### Which of the films that contain aluminium has the wanted ionisation energy?

We want to find, among 10 films that contain aluminium, a crystal with an ionisation energy of 5.147 eV, allowing 0.020 eV either way. The ionisation energy is calculated one candidate after another with PBE+D3(BJ) in SIESTA. Before these calculations, the structures were relaxed with PBE, a different method.

From earlier calculations we have the band gap for each candidate. These values are shown below.

| candidate | crystal structure | film | band gap (eV) |
|---|---|---|---|
| AlGaCu2O4(11-20) | P-3m1 | 5.9 Å | 1.1 |
| MgAlInO4(11-20) | R3m | 8.3 Å | 1.8 |
| AlIn4As3P2(11-20) | R3m | 4.2 Å | 1.9 |
| AlN(10-10) | wurtzite | 13.5 Å | 2.7 |
| Al4C3(11-20) | R-3m | 8.4 Å | 0.9 |
| InAlN2(100) | Pna2_1 | 14.4 Å | 1.0 |
| Al2GaAsP2(010) | Imm2 | 17.8 Å | 1.0 |
| AlGaPN(11-20) | R3m | 7.1 Å | 1.0 |
| Al3Ga2As5(100) | I-4m2 | 8.1 Å | 1.2 |
| Al4SbAsP2(010) | Cm | 4.1 Å | 2.0 |

To guide the choice, we use what earlier results for films that contain aluminium show, namely that a larger band gap usually comes with a higher ionisation energy.

First we calculate AlIn4As3P2(11-20) and obtain an ionisation energy of 5.244 eV.

We are above the target and therefore move to a smaller band gap. For MgAlInO4(11-20), at 1.8 eV, we find 5.597 eV.

This time the rule of thumb fails: MgAlInO4(11-20) lies further from the target than before, so the band gap cannot be all that counts. The search continues. We are above the target and therefore move to a smaller band gap. For Al4C3(11-20), at 0.9 eV, we find 4.647 eV.

The straight line through the two latest results meets the target at a band gap of about 1.4 eV. Among the remaining crystals Al3Ga2As5(100), with 1.2 eV, is closest, and its result is 5.137 eV.

This crystal is therefore the one we were looking for.